Finding the biaxial strain in the (001) plane that gives Ga3P2N (I-4m2) a chosen isotopically pure lattice thermal conductivity at 300 K

Suppose we need the isotopically pure lattice thermal conductivity at 300 K of Ga3P2N (I-4m2) to be 31.25 W/(m K), within 0.50 W/(m K). We find the biaxial strain in the (001) plane that achieves this by calculating with PET-OMat-S in UPET at one setting after another. Keep in mind that the search is limited to the settings -0.75, 0, +0.75 and +1.5 %, because runs can only be carried out at these.

Our first calculation is at 0 %. The result is 28.21 W/(m K).

The result lies below the target, but from a single run the right direction is unknown. A run at +1.5 % gives 22.02 W/(m K).

Assuming the result changes linearly through the last two runs, the target lies at about -0.74 %. Using the nearest possible setting, -0.75 %, we obtain 31.30 W/(m K).

That is close enough to the target of 31.25 W/(m K), and no further runs were needed. In total the search took three runs.